**Selection of a crystal by ionisation energy from films with (110) faces**

The aim was to find which of 15 films with (110) faces had an ionisation energy of 3.8 eV, within 0.1 eV. The ionisation energy was calculated with PBE in SIESTA 5.4.2, one candidate at a time. The crystal structures had been relaxed beforehand with PBEsol. Values of the band gap, taken from earlier calculations, were available for all candidates and are listed below.

| candidate | crystal structure | film | band gap (eV) |
|---|---|---|---|
| InN(110) | zinc blende | 14.1 Å | 0.38 |
| ZrHfO4(110) | I4_1/a | 5.4 Å | 2.87 |
| Cs2PdF6(110) | Fm-3m | 9.5 Å | 2.00 |
| GaSb(110) | zinc blende | 8.6 Å | 0.63 |
| Sc3AlInN5(110) | I4mm | 4.5 Å | 0.74 |
| SiGeO4(110) | I4_1md | 8.6 Å | 2.83 |
| GaN(110) | zinc blende | 11.1 Å | 1.65 |
| NbP(110) | I4_1md | 8.2 Å | 0.00 |
| YSc2N3(110) | I4/mmm | 4.6 Å | 0.33 |
| Zr3Sn3Se2S10(110) | – | 8 Å, Se at the surface | 0.72 |
| AlP(110) | – | 10 Å, P at the surface | 0.95 |
| TiO2(110) | C2/m | 10.7 Å | 2.78 |
| VCrO4(110) | Cmcm | 9.2 Å | 0.20 |
| Sc3Ga2N5(110) | I4/mmm | 6.6 Å | 0.83 |
| ZrSnS4(110) | – | 8 Å, S at the surface | 0.89 |

Since earlier results for films with (110) faces had mostly paired a larger band gap with a higher ionisation energy, this relation was used to pick the next candidate.

The first candidate was InN(110), with an ionisation energy of 5.0 eV. The value lay above the target. NbP(110), with a smaller band gap of 0.00 eV, was calculated next and gave 3.8 eV. With this result, the crystal that had been sought was found after two runs.